Which of the crystals of four elements has the minimum direct gap we want

Among 8 crystals of four elements, we want the one that reaches a minimum direct gap of 1.96 eV, within 0.06 eV. We compute the minimum direct gap with PBE+SOC in VASP, one crystal after another. We take the crystal structures as relaxed beforehand with PBE, and compute everything here on top of them.

We start with what we have, the mean atomic mass of every candidate:

```
candidate,structure,mean atomic mass (u)
LuAl2GaS6,R3,49
Zn2Pb2Se3S,Pm,102
Cd2Pb2Se3S,Pm,114
Hg2Pb2Se3S,Pm,136
ScAl2GaS6,R3,36
Al3Ga2InN6,P3m1,35
YAl3Ga2N6,P3m1,33
Al2GaInS6,R3,43
```

Among crystals of four elements, a higher mean atomic mass mostly goes with a smaller minimum direct gap, judging by earlier results. That guides our choice here. The first candidate is LuAl2GaS6, which gives 1.78 eV. That is too low, so we pick a crystal with a lower mean atomic mass: ScAl2GaS6, at 36 u, which gives 1.92 eV. This crystal meets 1.96 eV, and we need to look no further.